**Finding a set longitudinal speed of sound among crystals of two elements**

This entry searches 13 crystals of two elements for one with a longitudinal speed of sound of 5.85 km/s, within 0.20 km/s. Candidates are calculated one by one with PET-MAD-S 1.6 in UPET.

Candidates and their known mean atomic mass:

```
candidate             mean atomic mass (u)
SiC5 (P-3m1)                            15
In2Au (antifluorite)                   142
Si11Sn (P3m1)                           36
Al3Ag (Cu3Au type)                      47
ZrAl (P4/mmm)                           59
La3Pb7 (Cmmm)                          187
GaPt3 (Cu3Au type)                     164
Cu3Ag (Cu3Au type)                      75
LaAs (rock salt)                       107
CaPd (CsCl type)                        73
CuO (wurtzite)                          40
NbAs (I4_1md)                           84
Si7Sn (I-42m)                           39
```

For crystals of two elements, earlier results indicate that the longitudinal speed of sound is mostly lower where the mean atomic mass is higher. The search uses this to decide which candidate to try.

1. Starting with Si11Sn gives a longitudinal speed of sound of 7.29 km/s.
2. Above the target. A higher mean atomic mass is needed, so ZrAl comes next, with 59 u. Its result is 5.88 km/s.

This is the one that was looked for, with the target of 5.85 km/s met.